At which biaxial strain in the (110) plane does the in-plane stress of GdN (rock salt) reach 1.44 GPa, within 0.30 GPa? Calculations with PBE in VASP can answer this. Runs were possible at a fixed set of settings only. These were -1, -0.5, +0.5 and +1 %.

A first calculation at -0.5 % gives -1.62 GPa. The current value is too low. Here the physics helps, since more stretching needs more tensile stress. The next setting is therefore +1 %. It gives 3.15 GPa. Fitting a straight line to the last two runs gives about +0.46 %. So the next run is at +0.5 %. It gives 1.60 GPa. That is within the tolerance, and the search ends.